Calculations with PBEsol in VASP were used to determine the biaxial strain in its plane at which the mean nearest-neighbour distance of WSeS (single layer) reaches 2.464 Å, within 0.001 Å. No settings other than -1.5, 0, +1.5 and +3 % were considered in the calculations.

First, a run at 0 % is performed, giving 2.443 Å. The next run used +1.5 %, which gave 2.453 Å. This setting was chosen on the side indicated by physics, since stretching a crystal usually moves its atoms apart and the preceding value was too low.

A linear estimate through the last two results gives about +3.2 %. The closest available setting, +3 %, is used next and yields 2.464 Å. The target is met: +3 % gives 2.464 Å, after three runs in total.